Targeting a given band gap within crystals that contain silicon

To find a crystal with a band gap of 3.378 eV within 0.200 eV among 15 crystals that contain silicon, candidates are calculated one after another with RPBE in GPAW 26.7.0. All structures were first relaxed with PBEsol and then used for these calculations. For all candidates, the mean atomic mass is available beforehand:

| candidate | structure | mean atomic mass (u) |
|---|---|---|
| CeAg2Si2 | I4/mmm | 82 |
| Co3PtSi4 | R3 | 61 |
| Si3GeO8 | P321 | 24 |
| CoSi | P6_3/mmc | 44 |
| TiSiC2 | R3m | 25 |
| NiPtSiGe | Pm | 89 |
| Si5Ge2C3 | C2 | 32 |
| Pd4Si3Ge | Pm | 73 |
| SnSiO4 | I-4 | 35 |
| Zr2SiGeO8 | I-4 | 34 |
| PdIrSi2 | Pmn2_1 | 89 |
| CoPt3Si8 | Pmmm | 72 |
| Si2GeSnO8 | C2 | 31 |
| ZrSi4C5 | P3m1 | 26 |
| HfSiGe2O8 | C2 | 40 |

Within crystals that contain silicon, those with a higher mean atomic mass have mostly shown a smaller band gap in earlier results, and the selection follows this rule. The first candidate is CeAg2Si2, with a band gap of 0.000 eV. The next candidate, SnSiO4, has a lower mean atomic mass of 35 u, chosen because the last result was too low. Its result is 3.434 eV. After two runs, SnSiO4 gives 3.434 eV and meets the target.